The task is to find which of 9 crystals that contain arsenic has a band gap of 0.263 eV, within 0.050 eV. The band gap is calculated for one candidate at a time with LDA in Elk 10.4.9. Before these calculations, all structures were relaxed with PBEsol.

The mean atomic mass of each candidate is already known and is listed below.

| candidate | structure | mean atomic mass (u) |
|---|---|---|
| BAs | zinc blende | 42.9 |
| TiCoAs | half-Heusler | 60.6 |
| Au3As | Cu3Au type | 166.5 |
| In2BAsP2 | Imm2 | 62.9 |
| GaAs | zinc blende | 72.3 |
| GaAlAs2 | P-4m2 | 61.6 |
| AlAs | zinc blende | 51.0 |
| InAs | zinc blende | 94.9 |
| GaAs | NiAs type | 72.3 |

Among crystals that contain arsenic, a higher mean atomic mass has in earlier results mostly gone with a smaller band gap, and the choice is made accordingly.

The first calculation, for InAs, gives 0.000 eV. With the value too low, the next choice is GaAs (zinc blende), whose mean atomic mass of 72.3 u is lower. The calculation gives 0.242 eV. With this result the target of 0.263 eV is met within the tolerance, and the search among the crystals ends here.